Finding the biaxial strain in the (100) plane that gives SnS (Pnma) a prescribed density

The density of SnS (Pnma) is to be brought to 5.46 g/cm³, with a tolerance of 0.02 g/cm³, by varying the biaxial strain in the (100) plane. All values are obtained from PBEsol calculations in VASP. It is assumed that runs are possible at -3, -1.5, 0, +1.5 and +3 % and at no other settings.

The first run, at 0 %, gives 5.35 g/cm³.

The next setting is fixed by the observation that stretching a crystal usually lowers its density. As the present value is too low, the run is made at -1.5 %. It gives 5.46 g/cm³.

Since this lies within the tolerance, no further run is needed.